**Finding the biaxial strain in the (110) plane at which Na2O (antifluorite) reaches a target volume per atom**

At which biaxial strain in the (110) plane the volume per atom of Na2O (antifluorite) comes to 15.121 Å³, within 0.030 Å³, is settled here by calculations with PBE in SIESTA. Only the settings 0, +0.8, +1.6 and +2.4 % were available for the runs.

At 0 %, the first run yields 14.789 Å³. It is known that stretching a crystal usually gives it more volume. With the present value too low, the next run therefore uses +0.8 %, which yields 14.956 Å³. A straight line through the last two runs reaches the target at about +1.59 %. The nearest available setting is +1.6 %, and it gives 15.121 Å³. This is within the tolerance, so the search ends here.

The complete set of runs, arranged in the order in which they were made, is given in the table that follows.

| strain (%) | volume per atom (Å³) |
|---|---|
| 0 | 14.789 |
| 0.8 | 14.956 |
| 1.6 | 15.121 |